Calculations with PBEsol in VASP are used to find the strain along [001] under uniaxial stress at which Ga2SbAs (P-4m2) has a transverse strain of 0.146 %. A deviation of up to 0.030 % is accepted. A run can be set up at -1, -0.5, +0.5 and +1 %, but not at any other setting.

The search starts at +0.5 %. The result is -0.158 %.

So far the result is too low. It is known that a crystal that is stretched in one direction usually shrinks across it. This points to -0.5 % as the next setting, which gives 0.149 %.

That lies within the tolerance around the target of 0.146 %. The search stops here.